The target is a volume per atom of 12.407 Å³ for AlNi (CsCl type), to within 0.030 Å³. Runs with PBE in GPAW at different values of the biaxial strain in the (111) plane are used to locate it. We were able to run the calculations at -1.5, -0.75, 0, +0.75 and +1.5 %, and at no other settings.

At 0 %, the starting point, the result is 12.116 Å³. With the value too low, the choice of the next setting follows from the fact that stretching a crystal usually gives it more volume. Accordingly, +1.5 % is tried next, and it yields 12.395 Å³. The search is therefore complete after two runs.